At which pressure does the lattice parameter a of GeSnTeS (P4/mmm) reach 4.252 Å, within 0.010 Å? This is answered with PBE calculations in Quantum ESPRESSO. Runs are available only at 0, 2, 4 and 8 GPa.

Starting at 0 GPa, the calculation gives 4.279 Å.

Current result: too high. Because pressure usually shortens the lattice parameters, the search moves to 2 GPa. Result: 4.223 Å. No setting meets the tolerance. The target 4.252 Å lies between the results of the neighbouring settings 0 GPa and 2 GPa, but neither is close enough. The closest is 0 GPa, at 4.279 Å. Linear interpolation between the two reaches the target at about 1.0 GPa.